# Matching a target transverse speed of sound within a set of crystals of space group Fm-3m

The question is which of 9 crystals of space group Fm-3m reaches a transverse speed of sound of 3.5 km/s within 0.1 km/s. Calculations with PBE in the unnamed plane-wave code address one candidate at a time.

For each candidate, the volume per atom is already available from earlier calculations. Values are listed below.

```
candidate	volume per atom (Å³)
KLaZr2O6	14.42
KLaTi2O6	12.13
MnFeCo6	11.09
KLaHf2O6	14.20
Cs2TiCl6	33.07
RuMo3	15.38
KScTi2O6	11.61
TaMo3	16.30
KHf2TiO6	13.87
```

For crystals of space group Fm-3m, earlier results indicate that transverse speeds of sound mostly fall as volumes per atom rise. Candidates are chosen accordingly. KLaTi2O6 is calculated first: 4.5 km/s. A candidate with a larger volume per atom should bring the value down. The next one is TaMo3, whose volume per atom is 16.30 Å³, and it gives 3.0 km/s. By a linear estimate from the last two results, the target lies at about 14.91 Å³ in volume per atom. Next is RuMo3 (15.38 Å³): 2.8 km/s. Against the rule of thumb, RuMo3 lies further from the target. So volume per atom does not decide alone. The search goes on. As the result is too low, the search moves to a smaller volume per atom, choosing KLaHf2O6 (14.20 Å³). This gives 3.5 km/s. This crystal is the one sought. Search complete.